Finding the biaxial strain in the (0001) plane that gives Ti3AlC2 (P6_3/mmc) its wanted in-plane stress

Which biaxial strain in the (0001) plane gives Ti3AlC2 (P6_3/mmc) an in-plane stress of -4.18 GPa, within 0.40 GPa, is the question here, and calculations with PBEsol in VASP 6.6.1 settle it. We restrict the runs to -1, -0.5, +0.5 and +1 %, and no intermediate settings are computed.

At +1 %, the first calculation yields 4.02 GPa.

The search now has a value that is too high. Because more stretching needs more tensile stress, it turns to +0.5 %, and this run produces 2.05 GPa.

A linear estimate places the target at about -1.08 %. Taking the nearest available setting, -1 %, we obtain -4.33 GPa.

The value now falls within the tolerance, which ends the search after three runs.